Using GPAW 26.7.0 with r2SCAN+D3(BJ), we search for the biaxial strain in the (0001) plane at which the mean nearest-neighbour distance of GaSe (P-6m2) equals 2.436 Å to within 0.001 Å. Calculations can be run only at the settings -2.25, -1.5, -0.75 and 0 %.

A first run at 0 % gives a value of 2.444 Å. The result is too high. Physics helps with the next choice here: stretching a crystal usually moves its atoms apart. Following this, we move to -1.5 %, which gives 2.436 Å. This is within the tolerance, so the search ends here.